**Selecting from crystals of space group P3m1 that contain phosphorus by minimum direct gap**

The target is a minimum direct gap of 2.037 eV, within 0.060 eV. The candidates are 10 crystals of space group P3m1 that contain phosphorus. Each run uses G0W0@LDA in ABINIT 10.8.3 on one candidate. Before these calculations, all structures were relaxed with PBEsol.

The mean atomic mass is known for all candidates. The table lists it.

```
candidate,mean atomic mass (u)
Al2GaP3,36.10
Al2InP3,43.62
Ga3As2P,65.00
Ga2InP3,57.86
B3SbAsP,43.35
Al3Sb2P,59.24
Ga3AsP2,57.67
AlInP2,50.94
Al2AsP,39.96
Al3SbP2,44.11
```

Within crystals of space group P3m1 that contain phosphorus, the minimum direct gap is mostly smaller where the mean atomic mass is higher. This rule from earlier results directs the search.

The first candidate is Al2AsP. Its minimum direct gap comes out as 2.437 eV.

The target is lower than this. A higher mean atomic mass is needed. Al3SbP2, with 44.11 u, yields 1.117 eV.

A linear estimate gives about 41.22 u for the mean atomic mass. Among the remaining crystals, B3SbAsP at 43.35 u is nearest. It gives 2.038 eV.

The target of 2.037 eV is reached within the tolerance. This crystal is the answer, found after three runs.